## Picking one of the crystals that contain lead by its band gap

The task is to find, among 9 crystals that contain lead, a crystal with a band gap of 0.440 eV give or take 0.080 eV. We work through the candidates one by one, using r2SCAN+rVV10 in the unnamed plane-wave code.

We already know the mean atomic mass of all candidates, as the following table shows.

| candidate | structure | mean atomic mass (u) |
|---|---|---|
| PbAs2Te2Se2 | R-3m | 110.0 |
| TaAlPb2O6 | Amm2 | 71.8 |
| Pb3TeO6 | Cmcm | 84.5 |
| NbPb2BiO6 | Pmm2 | 81.2 |
| Sn3PbO8 | Cmmm | 57.6 |
| Sn3Pb3TeSe2S3 | Cm | 113.3 |
| SnPbF4 | P4/nmm | 67.0 |
| Sn3Pb3Te5S | Pmmm | 137.3 |
| NiPb3P4 | I-42m | 100.5 |

When choosing among crystals that contain lead, it helps that a higher mean atomic mass has mostly gone with a smaller band gap in earlier results for such crystals. We let this guide the search.

1. Our first calculation is for Pb3TeO6, with a result of 1.409 eV.
2. Too high. The next candidate should have a higher mean atomic mass, so we pick Sn3Pb3TeSe2S3, with 113.3 u, and get 0.328 eV.
3. From a straight line through the previous two results, the target should sit at a mean atomic mass near 110.3 u. The best match left is PbAs2Te2Se2, whose mean atomic mass is 110.0 u, and it gives 0.537 eV.

So the search ends without a match. Going by the results so far and the rule that guided the search, the crystal we want should have a mean atomic mass between 110.0 u and 113.3 u, but none of the untried candidates falls in that range. The closest result was that of PbAs2Te2Se2, at 0.537 eV.